Which of 10 crystals that contain germanium has a Debye temperature of 292 K, within 10 K? We calculate the Debye temperature one candidate at a time with PET-MAD-S 1.6 in UPET. Earlier calculations provide the mean nearest-neighbour distance of each candidate, listed below.

```
candidate	structure	mean nearest-neighbour distance (Å)
WMoSiGe3	Cm	2.64
ZrHfGe2O8	I-4	1.83
Si5GeP8	Cc	2.24
SiGe	wurtzite	2.40
Na2CdGe	F-43m	3.02
Zn4SiGeSn2N8	P1	1.89
GeSn2S3	P-3m1	2.83
ZrHfTi2Si2Ge2	Pm	2.57
Si4GeSn5	R3m	2.56
MoGePbO6	P312	1.97
```

Earlier results for crystals that contain germanium show that those with a larger mean nearest-neighbour distance mostly have a lower Debye temperature, and this guides the choice. The first candidate is SiGe, and its Debye temperature comes out at 421 K. To bring the value down, we take GeSn2S3, a crystal with a larger mean nearest-neighbour distance of 2.83 Å. The result is 298 K. This crystal is the one the search looks for, so it ends here.